I search for the biaxial strain in the (0001) plane that gives MoN2 (P-6m2) a minimum direct gap of 1.879 eV, within 0.020 eV. The runs use HSE06 in Quantum ESPRESSO. These values use structures that I first relax with r2SCAN. Keep in mind that the setup allows 0, +0.75, +1.5 and +2.25 % and nothing else.

I start at +1.5 % and get 1.602 eV. Too low so far, and one point does not show which way to move. A second run at +2.25 % gives 1.467 eV. From the last two runs, a linear estimate gives about -0.04 %. The nearest available setting is 0 %, and there I get 1.879 eV. This lies within the tolerance, so I stop the search.

You can find every run from above in this table, kept in the order in which I made them.

```
strain (%)  minimum direct gap (eV)
1.5                           1.602
2.25                          1.467
0                             1.879
```